### Screening crystals of three elements for a chosen value of maximum zone-centre phonon frequency without LO shift

Which of the 11 crystals of three elements has a maximum zone-centre phonon frequency without LO shift of 246 cm⁻¹, within 20 cm⁻¹? We calculate the maximum zone-centre phonon frequency without LO shift of one candidate after another with PBEsol in the unnamed code. The following list gives the known mean atomic mass for all candidates.

<table>
<tr><th>candidate</th><th>structure</th><th>mean atomic mass (u)</th></tr>
<tr><td>ZrAu7Pt</td><td>Imm2</td><td>185.0</td></tr>
<tr><td>CrWSi4</td><td>C2/m</td><td>58.0</td></tr>
<tr><td>LaCuO2</td><td>P6_3/mmc</td><td>58.6</td></tr>
<tr><td>TiCu2Mo</td><td>P-6m2</td><td>67.7</td></tr>
<tr><td>TiAl2Ru3</td><td>P-3m1</td><td>67.5</td></tr>
<tr><td>AlWS4</td><td>Cmmm</td><td>56.5</td></tr>
<tr><td>Ta4Al3Ru</td><td>Im-3m</td><td>113.2</td></tr>
<tr><td>Ba3B2As4</td><td>P2_12_12_1</td><td>81.5</td></tr>
<tr><td>Zr3HfN4</td><td>I4/mmm</td><td>63.5</td></tr>
<tr><td>Ni5CuSn6</td><td>P-3m1</td><td>89.1</td></tr>
<tr><td>NbBiO4</td><td>Cmc2_1</td><td>61.0</td></tr>
</table>

Within crystals of three elements, those with a higher mean atomic mass have in earlier results mostly shown a lower maximum zone-centre phonon frequency without LO shift, so the mean atomic mass serves as a guide when choosing among the candidates.

The first candidate is TiAl2Ru3, whose maximum zone-centre phonon frequency without LO shift comes out at 350 cm⁻¹. That is too high, so the next candidate should have a higher mean atomic mass: Ni5CuSn6, with 89.1 u, which gives 263 cm⁻¹. This is the crystal we were looking for, so the search ends here after two runs.